Finding the biaxial strain in the (100) plane that gives Na2Zn2O3 (P2_1/c) a target mean nearest-neighbour distance

The goal is a mean nearest-neighbour distance of 2.0380 Å, within 0.0020 Å, for Na2Zn2O3 (P2_1/c), and the setting we vary is the biaxial strain in the (100) plane. All runs use r2SCAN in VASP. The settings open to us are -3.6, -2.4, -1.2 and 0 %, and no runs are possible in between.

A first run at 0 % comes out at 2.0493 Å. Our current value is too high. Physics points the way here: stretching a crystal usually moves its atoms apart. Following that, we moved to -2.4 % and obtained 2.0271 Å. Drawing a straight line through the last two results puts the target near -1.2 %, so we run at -1.2 %, the closest setting available, and get 2.0388 Å. The result is within the tolerance, which completes the search after three runs.